# A target band gap among crystals that contain lanthanum

Using LAK in VASP 6.6.1, we work through 10 crystals that contain lanthanum, one at a time, in search of a band gap of 2.966 eV within 0.200 eV. The crystal structures come from an earlier relaxation with PBE. We start from the known mean atomic mass of the candidates, listed below.

| candidate | structure | mean atomic mass (u) |
|---|---|---|
| La2ScAlO6 | P4/mmm | 44.58 |
| LaH3O3 | P6_3/m | 27.13 |
| LaSn2Pb | P4/mmm | 145.88 |
| LaTaN2F2 | Cmc2_1 | 64.31 |
| La3NbO7 | Cmmm | 56.51 |
| LaLuAl2O6 | R3 | 46.38 |
| La2MgTiO6 | P2_1/c | 44.60 |
| LaAgTeS | P2_1/c | 101.61 |
| LaScTa2O8 | I-4 | 56.15 |
| BaLaBi | I4/mmm | 161.74 |

The choice follows a trend from earlier results for crystals that contain lanthanum: where the mean atomic mass is higher, the band gap is mostly smaller.

The search starts at LaAgTeS, whose band gap is 1.103 eV. We continue with La3NbO7, whose mean atomic mass is lower at 56.51 u, because the last result is too low. This yields 3.396 eV. From a linear estimate through the last two results, the target lies at a mean atomic mass of about 64.97 u. The closest remaining crystal, LaTaN2F2 (64.31 u), gives 2.907 eV. The calculation for LaTaN2F2 gives 2.907 eV, which meets the target. The search takes three runs.